We search for the pressure that brings the lattice parameter c of PdTe2 (CdI2 type) to 5.06 Å, allowing 0.01 Å, using PET-MAD-S 1.6 in UPET 0.3.1. We can run the calculation at 0, 1.5, 3 and 6 GPa, but not at any other setting.

The first run, at 0 GPa, gives 5.25 Å.

The value so far is too high. Since pressure usually shortens the lattice parameters, the next run moves to 1.5 GPa. It gives 5.14 Å.

From the last two runs, a linear estimate gives 2.6 GPa. At 3 GPa, the closest available setting, the result is 5.06 Å.

With this, the target is met and the search is complete.